Which value of the pressure gives CsPbI3 (cubic perovskite) the required maximum zone-centre phonon frequency without LO shift

Here is a search problem. For CsPbI3 (cubic perovskite), at which pressure does the maximum zone-centre phonon frequency without LO shift come to 99 cm⁻¹ within 3 cm⁻¹? The runs use PBEsol in VASP. Only the settings 0, 1, 2 and 4 GPa are open to us, so we work with these.

Run one is at 0 GPa and yields 77 cm⁻¹. We began at one end of the range and got a value below the target. The search can only continue in one direction now. Trying 2 GPa gives 113 cm⁻¹. The last two runs define a straight line that meets the target at around 1.2 GPa. At 1 GPa, the closest setting, we get 97 cm⁻¹. We are within the tolerance now, and the search stops.